The minimum direct gap of crystals that contain tellurium and the search for a target value

Here 12 crystals that contain tellurium are screened for a minimum direct gap of 0.447 eV, within 0.040 eV. The minimum direct gap of each candidate is computed separately with PBE in CP2K 2026.2. The candidates are listed below together with their formation energy. Each value is taken from earlier calculations.

| candidate | formation energy (eV/atom) |
|---|---|
| K2LaAlTe4 (C2/m) | −1.025 |
| Y2TeS2 (I4_1md) | −1.578 |
| Li3AsTe4 (I-42m) | −0.521 |
| Cd3TeSeS (Imm2) | −0.575 |
| MgZnTe2 (Cm) | −0.700 |
| Cd3Te2Se (P3m1) | −0.504 |
| Cd2TeSe (P-4m2) | −0.532 |
| ZnTeO4 (F-43m) | −0.579 |
| Sr2TeO (R-3m) | −1.956 |
| MgCdTe2 (P-4m2) | −0.658 |
| Pb6Te2SeS3 (C2/m) | −0.536 |
| Al2Cu2TeSe3 (C2) | −0.534 |

Earlier results for crystals that contain tellurium show that those with a higher formation energy mostly have a smaller minimum direct gap. This guides the choice of candidates. The first candidate is Cd3Te2Se. Its minimum direct gap comes out as 0.211 eV. Since the result is too low, MgZnTe2 is chosen next for its lower formation energy of −0.700 eV/atom. It yields 1.250 eV. Line through the last two results: formation energy ≈ −0.549 eV/atom. Nearest candidate left is Pb6Te2SeS3 at −0.536 eV/atom. It gives 0.421 eV. With this result, the target of 0.447 eV is met within the tolerance. The crystal sought has thus been found.